**Search among crystals of space group P4/mmm that contain oxygen for a wanted density of states near the Fermi level**

Using Quantum ESPRESSO 7.5 with AM05, the density of states near the Fermi level was computed candidate by candidate to find which of 8 crystals of space group P4/mmm that contain oxygen comes to 0.094 states/eV per atom within 0.008 states/eV per atom. For every crystal, the structure entering these calculations had first been relaxed with r2SCAN.

The table that follows gives the mean atomic mass of each candidate, known in advance.

| candidate | mean atomic mass (u) |
|---|---|
| TaPb2BiO6 | 90.0 |
| Ba2TaBiO6 | 76.1 |
| BaAl2SnO6 | 40.6 |
| La2NiSnO6 | 55.1 |
| Al2SnPbO6 | 47.6 |
| Sr2TiRuO6 | 42.0 |
| La2TiRuO6 | 52.3 |
| Ba2VInO6 | 53.6 |

Earlier results for crystals of space group P4/mmm that contain oxygen show that those with a higher mean atomic mass mostly have a lower density of states near the Fermi level. This trend guided the choice of candidates.

To begin, BaAl2SnO6 is taken, giving a density of states near the Fermi level of 0.225 states/eV per atom. As the value is above the target, La2NiSnO6 is chosen next for its higher mean atomic mass of 55.1 u, and it gives 0.168 states/eV per atom. Joining the last two results by a straight line gives an estimated mean atomic mass of about 73.9 u, and Ba2TaBiO6, with 76.1 u, is the closest candidate left. Its result is 0.093 states/eV per atom. Because this result lies within the tolerance, this crystal is the one sought, identified after three runs.